**Finding the biaxial strain in the (100) plane that gives PtSnS4 (P2/m) a chosen minimum direct gap**

We ask at which biaxial strain in the (100) plane the minimum direct gap of PtSnS4 (P2/m) reaches 1.14 eV, within 0.01 eV, and answer with PBEsol calculations in PySCF 2.15.1. The structures come from an earlier relaxation with PBE+D3(BJ). Here the calculation accepts only a few settings, namely -1, -0.5, 0, +0.5 and +1 %.

We start with 0 % and obtain 1.01 eV.

The value lies below the target. A single run gives no direction, so we add a second run at +1 %, which gives 0.87 eV.

A linear estimate from the last two runs points to about -0.93 %. We run at -1 %, the closest setting we have, and get 1.14 eV.

With this value inside the tolerance, the search is complete after three runs.